**Crystals of space group Pm: selection by minimum direct gap**

Which of 14 crystals of space group Pm has a minimum direct gap of 3.4 eV, within 0.1 eV? The minimum direct gap is calculated with LDA in GPAW, one candidate at a time. Before these calculations, the structures were relaxed with rev-vdW-DF2, which is not the method used here.

The table below gives the known mean atomic mass of every candidate.

| candidate | mean atomic mass (u) |
|---|---|
| ZrPtSe2S2 | 84.73 |
| SnPb3Te2Se2 | 144.18 |
| Pb4Te2SeS | 149.38 |
| Ge3SnO4 | 50.07 |
| Ge7SnTe3Se5 | 87.80 |
| WSiSb2O8 | 48.62 |
| WMoTe2Se2 | 115.49 |
| Ge8Te2Se3S3 | 73.08 |
| Ge3SnAsS2Cl | 63.89 |
| Pb4TeSe2S | 143.30 |
| Ge4Te3S | 88.17 |
| AlB3N4 | 14.43 |
| GeSnTeSe | 99.48 |
| SnPb3O4 | 100.54 |

Earlier results for crystals of space group Pm show that those with a higher mean atomic mass mostly have a smaller minimum direct gap. This guides the choice of candidates.

1. First, Pb4Te2SeS is calculated, giving 0.3 eV.
2. As the value is below the target, AlB3N4 is tried next, having a lower mean atomic mass (14.43 u). It yields 3.4 eV.

This matches the target of 3.4 eV within the tolerance, so the search is complete.